# Screening crystals of three elements for a target maximum zone-centre phonon frequency without LO shift

Question: which of 15 crystals of three elements has a maximum zone-centre phonon frequency without LO shift of 850.02 cm⁻¹, within 20.00 cm⁻¹? The maximum zone-centre phonon frequency without LO shift is calculated for one candidate at a time with PET-OMat-S in UPET.

For each candidate, the mean nearest-neighbour distance is already known from earlier calculations:

| candidate | mean nearest-neighbour distance (Å) |
|---|---|
| OsBC (P6_3mc) | 1.8281 |
| Mn3Ru3Ge2 (Amm2) | 2.6011 |
| NiWP2 (P-3m1) | 2.3464 |
| NbSiC2 (P-4m2) | 1.9679 |
| TaNbGa6 (P4/mmm) | 2.7071 |
| In3Sb2As (Imm2) | 2.7490 |
| Ti3TaSi4 (Pmmm) | 2.5978 |
| Mg6Te5S (Cm) | 2.6997 |
| BaCaSi4 (P-3m1) | 2.6733 |
| Al6CuIr (P-6m2) | 2.5178 |
| LaAlPb (I4_1md) | 2.9487 |
| FeCo2Ni (P4mm) | 2.4672 |
| Co2NiAg (P4mm) | 2.4833 |
| TiGaSb (Fdd2) | 2.7733 |
| CoNi9Pt2 (Cmmm) | 2.4929 |

Within crystals of three elements, the mean nearest-neighbour distance and the maximum zone-centre phonon frequency without LO shift have tended to move in opposite directions: those with a larger mean nearest-neighbour distance mostly have a lower maximum zone-centre phonon frequency without LO shift. This informs the choice.

First up is LaAlPb, at 287.83 cm⁻¹. Too low. Moving to a smaller mean nearest-neighbour distance, the next candidate is NbSiC2 (1.9679 Å), which gives 700.49 cm⁻¹. Since the result falls short, OsBC is chosen for its smaller mean nearest-neighbour distance of 1.8281 Å. Result: 841.76 cm⁻¹. Since this crystal fits, the search stops after three runs.